## Solution: choosing the biaxial strain in the (0001) plane that gives Co3Mo (P6_3/mmc) its wanted density

The task is to find the biaxial strain in the (0001) plane at which Co3Mo (P6_3/mmc) has a density of 10.145 g/cm³, within 0.010 g/cm³. The runs use PBEsol in the unnamed code. At settings other than -0.5, 0, +0.5 and +1 %, no runs are possible.

Starting at −0.5 %, the result is 10.291 g/cm³.

Next step: +0.5 %, chosen because the value is too high and stretching a crystal usually lowers its density. This run gives 10.150 g/cm³. That result is close enough to the target of 10.145 g/cm³, and the search stops after two runs.